### Picking a crystal by its minimum direct gap among films with (110) faces that contain oxygen

Out of 13 films with (110) faces that contain oxygen, we want the one with a minimum direct gap of 2.26 eV, give or take 0.07 eV. Each candidate gets its own PBEsol run in VASP 6.6.1. The table below shows the mean nearest-neighbour distance for each candidate. We have these from earlier calculations.

```
candidate      crystal structure                    film  mean nearest-neighbour distance (Å)
SiO2(110)                 rutile                  14.8 Å                                 1.74
HfO2(110)               I4_1/amd                   8.4 Å                                 1.97
NbGaO4(110)                 C2/m                   3.6 Å                                 1.87
ZrSiO4(110)             I4_1/amd                   4.7 Å                                 1.73
TaNO(110)                   C2/m                  11.1 Å                                 1.91
MgZnO2(110)               P4/mmm                   6.4 Å                                 2.11
Sc2Si2O7(110)               C2/m                  15.2 Å                                 1.71
V2Cd2O7(110)                C2/m                   5.4 Å                                 1.80
Mg2Cd3O5(110)                  –  9 Å, Mg at the surface                                 2.04
HfSnO4(110)               I4_1md                   7.2 Å                                 2.00
CaV2O6(110)                 C2/m                   3.4 Å                                 1.75
LuNbO4(110)             I4_1/amd                  10.1 Å                                 1.90
HfTiO4(110)               Pmc2_1                  10.7 Å                                 1.87
```

In films with (110) faces that contain oxygen, earlier results link the two the other way round. A larger mean nearest-neighbour distance mostly means a smaller minimum direct gap. We let that steer the choice. We start with V2Cd2O7(110). Its minimum direct gap comes out at 2.62 eV. Too high. So next we want a larger mean nearest-neighbour distance. That's NbGaO4(110), at 1.87 Å. It gives 3.53 eV. The result for NbGaO4(110) moved away from the target. That goes against the rule of thumb. So the mean nearest-neighbour distance isn't all that counts. We keep going. To bring the value down, Mg2Cd3O5(110) is chosen (mean nearest-neighbour distance 2.04 Å, larger). Result: 0.94 eV. The straight line through the last two results hits the target near 1.95 Å in mean nearest-neighbour distance. Of the crystals left, HfO2(110) is nearest, with 1.97 Å. It comes out at 3.89 eV. Draw a straight line through the last two results. Target at a mean nearest-neighbour distance of about 2.01 Å. So we take HfSnO4(110), whose mean nearest-neighbour distance is 2.00 Å. That gives 2.30 eV. So this is the crystal we were looking for.